# Locating the biaxial strain in the (001) plane at which BN (zinc blende) attains a given phonon-limited electron mobility at 300 K

We sought the biaxial strain in the (001) plane at which the phonon-limited electron mobility at 300 K of BN (zinc blende) reaches 1084 cm²/(V s) to within 6 cm²/(V s), using PBEsol calculations in Quantum ESPRESSO 7.5. For the mobility, the bands were fitted to HSE06 in VASP, and the electron–phonon couplings come from a GGA in Quantum ESPRESSO. Runs are available at -0.5, 0, +0.5 and +1 % and at no other settings.

The first run was performed at 0 % and gave 1148 cm²/(V s).

The result lies above the target. To establish the trend, a second point was calculated at +0.5 %, giving 1104 cm²/(V s).

The change was in the correct direction but insufficient, and we therefore proceeded to +1 %, which yielded 1086 cm²/(V s).

With this value inside the tolerance, the search was concluded.

The runs set out above are listed again below, in the order in which they were completed.

| strain (%) | electron mobility at 300 K (cm²/(V s)) |
|---|---|
| 0 | 1148 |
| 0.5 | 1104 |
| 1 | 1086 |